The aim is to find the biaxial strain in the (11-20) plane at which Al2O3 (R-3c) has a minimum direct gap of 6.17 eV (within 0.02 eV), using optB88-vdW calculations carried out with CP2K. Only the settings -0.75, 0, +0.75 and +1.5 % were accessible in the calculations.

The first run, at 0 %, gives 6.07 eV. To see which way to move from a value that is too low, the setting is changed to +0.75 %, where the result is 5.92 eV.

A linear estimate from the last two points puts the target near -0.50 %, so the next run is at -0.75 %, the closest available setting. It yields 6.16 eV. With this value inside the tolerance, the search is complete.